## Locating a wanted mean nearest-neighbour distance among crystals of space group Cm that contain oxygen

The task in this entry is to find, among 8 crystals of space group Cm that contain oxygen, one whose mean nearest-neighbour distance is 2.069 Å within 0.004 Å. Each candidate is calculated separately with LDA in CP2K 2026.2. For every candidate I already have the mean atomic mass, as the following table shows.

```
candidate	mean atomic mass (u)
ScIn3O6	48.54
Mg2CuGeO4	31.10
ScAlIn2O6	39.76
ScAl3O6	22.19
Ge2SbPO	62.80
MgSnO2	43.75
Mg5CdO6	27.49
ZnSnO2	54.02
```

I choose candidates with the help of earlier results for crystals of space group Cm that contain oxygen: in these, the mean atomic mass and the mean nearest-neighbour distance mostly rise together, so a higher mean atomic mass points to a larger mean nearest-neighbour distance.

Beginning with ScIn3O6, I get 2.058 Å. The value falls short of the target. Next comes ZnSnO2, with a higher mean atomic mass of 54.02 u, and it gives 2.061 Å. To bring the value up I take Ge2SbPO, whose mean atomic mass of 62.80 u is higher. It yields 2.067 Å. The search is complete after three runs, since this is the crystal sought.